Task: find the pressure at which the bulk modulus of BAsO4 (I-4) reached 72.97 GPa, within 2.00 GPa. Calculations were run with PBEsol in Quantum ESPRESSO 7.5. Only the settings 0, 3, 6 and 9 GPa were available for runs.

The first run, at 3 GPa, gave 62.35 GPa. Too low. With only one point the direction was not known, so a second run followed at 6 GPa, giving 73.69 GPa. The search ended here, since the result was inside the tolerance. Total: two runs.